Question: which of 8 crystals of space group C2/m has a band gap of 1.405 eV, within 0.060 eV? The band gap is calculated with WC in FLEUR, one candidate at a time. Structures: relaxed with PBEsol prior to the calculations reported here.

Known mean atomic mass of the candidates:

| candidate | mean atomic mass (u) |
|---|---|
| Sc5GaN6 | 32 |
| Hf6C5 | 103 |
| Na6LiAuS4 | 39 |
| Sc6AlInN8 | 33 |
| Sc2InN3 | 41 |
| InSn | 117 |
| TiTaAl6 | 49 |
| Bi4N3F3 | 93 |

Earlier results for crystals of space group C2/m show that those with a higher mean atomic mass mostly have a smaller band gap. This guides the choice of candidates.

Starting with Na6LiAuS4 gives 2.401 eV. Too high. Moving to a higher mean atomic mass, Bi4N3F3 (93 u) is calculated next and gives 0.000 eV. The result is too low. Sc2InN3, with a lower mean atomic mass of 41 u, follows and gives 1.404 eV. This is within the tolerance of the target, so this crystal is the one sought.